At which biaxial strain in the (001) plane does the lattice thermal conductivity at 300 K of SiO2 (rutile) reach 83.44 W/(m K), within 2.00 W/(m K)? Calculations with PBEsol in VASP answer this. At settings other than -0.8, 0, +0.8 and +1.6 %, no runs can be done.

Starting at +0.8 % yields 72.43 W/(m K). That is too low, and one run does not show which way to go, so a second run follows at -0.8 %. It gives 94.61 W/(m K).

Drawing a straight line through the last two points puts the target near +0.01 %, so 0 % comes next and gives 83.54 W/(m K). This falls within the tolerance, so the search for 83.44 W/(m K) ends with three runs.